Matching a required formation energy among crystals that contain bismuth

Among 10 crystals that contain bismuth, which one reaches a formation energy of −1.570 eV/atom within 0.060 eV/atom? r2SCAN calculations in the unnamed code test one candidate at a time.

Known values of the mean atomic mass for all candidates:

```
candidate         structure  mean atomic mass (u)
Sn3Bi                 I-42d                 141.3
Na2BiSbO4                C2                  55.1
Cs2BiSbO4                C2                  82.6
In4Bi3As              P-43m                 145.1
InBi            zinc blende                 161.9
Ag2BiSbO4                C2                  76.3
Cd2BiSbO6                R3                  65.2
Sr2Mg3CdBi2Sb2           Cm                 102.2
Sr2MgCd3Bi2Sb2           Cm                 119.8
GeBi2Te4              I-4m2                 143.0
```

Earlier results for crystals that contain bismuth show that those with a higher mean atomic mass mostly have a higher formation energy. This guides the choice among the candidates.

For the first candidate, GeBi2Te4, the formation energy comes out as −0.055 eV/atom. Too high, so the search moves to a lower mean atomic mass. The choice is Na2BiSbO4, with 55.1 u, which gives −1.548 eV/atom. Its result meets the target of −1.570 eV/atom within the tolerance, and the search among the crystals ends.